# Selecting from crystals that contain zirconium by formation energy

Among 13 crystals that contain zirconium, one with a formation energy of -3.508 eV/atom is sought. The tolerance is 0.100 eV/atom. Candidates are calculated one after another with r2SCAN in VASP.

The mean nearest-neighbour distance of each candidate is known from earlier calculations. The table lists these values.

| candidate | structure | mean nearest-neighbour distance (Å) |
|---|---|---|
| ZrHfTi6N8 | Amm2 | 2.13 |
| ZrTa3Si4 | Pm | 2.52 |
| Sr3Zr2SnO9 | P4/mmm | 2.22 |
| ZrSi4Ge2SnO16 | Cm | 1.83 |
| ZrSi3Ge4 | Cm | 2.45 |
| BaCaZrNbO6 | Cm | 2.15 |
| Zr2TiO6 | P-3m1 | 2.12 |
| ZrSnPb2O6 | Pm | 2.10 |
| Zr3C2 | P6_3/mmc | 2.27 |
| Zr3TiO8 | P-43m | 2.00 |
| Sr3Sc2ZrO9 | P-3m1 | 2.23 |
| Zr2HfSiO8 | C2/m | 1.91 |
| ZrNbPb2O6 | Fm-3m | 2.20 |

Within crystals that contain zirconium, the formation energy is mostly higher where the mean nearest-neighbour distance is larger. This rule from earlier results directs the search.

Candidate 1 is ZrSnPb2O6, with a formation energy of -2.188 eV/atom.

The target is lower than this. A smaller mean nearest-neighbour distance is needed. Zr2HfSiO8, with 1.91 Å, yields -3.455 eV/atom.

The result matches the target of -3.508 eV/atom within the tolerance. The search ends with this crystal.